We want a crystal among 14 crystals of four elements whose mean nearest-neighbour distance is 2.0390 Å to within 0.0300 Å. Each candidate is calculated separately with optPBE-vdW in VASP.

The mean atomic mass of each candidate is already known:

| candidate | structure | mean atomic mass (u) |
|---|---|---|
| Ba2LuRuO6 | Fm-3m | 65 |
| InCuTeS | Cc | 85 |
| Hf2TiSe4S2 | P-3m1 | 87 |
| AgBi3As2Te2 | P-4m2 | 142 |
| Be2Hg3Se4S | I-4m2 | 97 |
| La2MnNiO6 | R-3 | 49 |
| Ca2ScBiO6 | R-3 | 43 |
| CuCSN | P6_3mc | 30 |
| In2Cu2Te3S | C2 | 96 |
| InGaZnO4 | R3m | 45 |
| GaInTeS2 | Cc | 75 |
| ScGe2BiSe5 | R3m | 88 |
| TiNb2AlC2 | P6_3/mmc | 47 |
| CsZn4AsN2 | P4/mmm | 62 |

The choice follows a trend from earlier results for crystals of four elements: where the mean atomic mass is higher, the mean nearest-neighbour distance is mostly larger as well.

We begin with Ba2LuRuO6. Its mean nearest-neighbour distance comes out as 2.1984 Å. To bring the value down, the next choice has a lower mean atomic mass: La2MnNiO6, with 49 u, giving 2.0399 Å. This is the crystal the search was looking for. It took two runs.